Among 9 crystals of space group P6_3/mmc that contain tin, we look for a density of states near the Fermi level of 0.043 states/eV per atom, allowing 0.010 states/eV per atom. Candidates are calculated one after another with PBEsol in SIESTA.

The table below lists the volume per atom for every candidate, taken from earlier calculations.

| candidate | volume per atom (Å³) |
|---|---|
| Nb2SnC | 15.672 |
| Li2Sn | 18.386 |
| Ni2Sn | 13.434 |
| LiAuSn | 19.162 |
| Sn | 35.325 |
| Mg2Sn | 22.716 |
| Zr2SnC | 17.700 |
| ScAuSn | 20.258 |
| TaSnS2 | 20.526 |

Since earlier results for crystals of space group P6_3/mmc that contain tin mostly pair a larger volume per atom with a lower density of states near the Fermi level, we choose candidates accordingly.

The first candidate is TaSnS2, with a density of states near the Fermi level of 0.288 states/eV per atom.

To bring the value down, the search moves to a larger volume per atom and takes Mg2Sn (22.716 Å³), which gives 0.337 states/eV per atom.

For Mg2Sn, the value went the wrong way despite its volume per atom, which shows that other factors matter too. The search goes on. To bring the value down, the search moves to a larger volume per atom and takes Sn (35.325 Å³), which gives 0.037 states/eV per atom.

This is the crystal we were after, which completes the search.